I want to find which of 11 crystals that contain germanium has a band gap of 2.83 eV, within 0.10 eV. I calculate the band gap one candidate at a time with LDA in GPAW. I used structures relaxed with PBE as input for these calculations.

I already have the mean atomic mass for all candidates, as follows.

| candidate | structure | mean atomic mass (u) |
|---|---|---|
| WGeO5 | I4mm | 48 |
| ZnGeP2 | I-42d | 50 |
| GeO2 | P6_222 | 35 |
| Mn3Ge | P6_3/mmc | 59 |
| TiMoGe | R3m | 72 |
| Si2GeN4 | Cc | 26 |
| HfGeO4 | Pmmn | 53 |
| ZrGeO3 | Amm2 | 42 |
| Sc2GeSe3S | Imm2 | 62 |
| Si7GeSn2C2 | Cm | 44 |
| Si2GeSn | P-4m2 | 62 |

Among crystals that contain germanium, a higher mean atomic mass has mostly gone with a smaller band gap in earlier results, so I let that guide which candidate to try.

The first run, on Si2GeSn, gives 0.00 eV.

To bring the value up I go to a lower mean atomic mass: GeO2 at 35 u gives 2.87 eV.

This is the crystal I was looking for.